Here is our question. At which strain along [110] under uniaxial stress does the density of BaTiO3 (cubic perovskite) reach 6.070 g/cm³, within 0.005 g/cm³? We answer it with rigid-ion Morse calculations in LAMMPS 22 Jul 2025. Keep in mind that only a few settings are available. They are -3.6, -2.4, -1.2 and 0 %.

Let us start with -3.6 %. The result is 6.137 g/cm³.

The current value is too high. Here the physics helps, since stretching a crystal usually lowers its density. The next setting is therefore -1.2 %. It gives 6.072 g/cm³.

This value lies within the tolerance. The search ends after two runs.